Among 11 crystals that contain cadmium, you look for a band gap of 3.417 eV, with a tolerance of 0.100 eV. The calculations run one by one in VASP 6.6.1 with rSCAN. All calculations use geometries relaxed beforehand with r2SCAN. You start from the known mean atomic masses of the candidates, listed below.

```
candidate,structure,mean atomic mass (u)
ZnCdTe2,Pmn2_1,108.2
Mg2ZnCdS4,P3m1,44.3
MgCd2Hg3S6,P3m1,86.9
ZnCdTe2,R-3m,108.2
Cd3BiAs2N,P-6m2,101.4
SrCdO2,P4/mmm,58.0
CaBe6CdS8,P-42m,28.9
CdAs2,I4_122,87.4
Mg3Zn2CdO6,Pm,34.3
MgCd5SeS5,P31m,68.8
CdP2,I4_122,58.1
```

Among crystals that contain cadmium, those with a higher mean atomic mass mostly have a smaller band gap in earlier results, and this guides our choice. MgCd5SeS5 comes first, with a band gap of 1.801 eV. The result lies below the target. You move to a lower mean atomic mass and pick CaBe6CdS8 (28.9 u), which yields 3.398 eV. That matches the target of 3.417 eV, and the search ends after two runs.